**Search over pressure for a chosen lattice parameter c of LaScO3 (P3m1)**

PBEsol calculations in Quantum ESPRESSO 7.5 are used to find the pressure at which LaScO3 (P3m1) has a lattice parameter c of 5.7336 Å, to within 0.0100 Å. Calculations can be done at 0, 2, 4 and 8 GPa only.

Run 1 at 0 GPa yields 5.7870 Å. The value so far is too high. Since pressure usually shortens the lattice parameters, the next setting is 2 GPa, which gives 5.7305 Å. That lies close enough to the target of 5.7336 Å, and the search stops here after two runs.